The question is which thickness of a film with (100) faces brings the electron affinity of YSc2InN4 (I4/mmm) to 2.806 eV, within 0.003 eV. Calculations with PBEsol in GPAW answer it. Runs are possible only at 4.6, 7, 9.3 and 11.6 Å.

The search starts at 4.6 Å. The result is 2.334 eV. The first setting lay at the edge of the range. The resulting value was too low. The search could only continue in one direction. It continued with 7 Å. The value there is 2.806 eV. The value falls inside the tolerance. The search took two runs in all.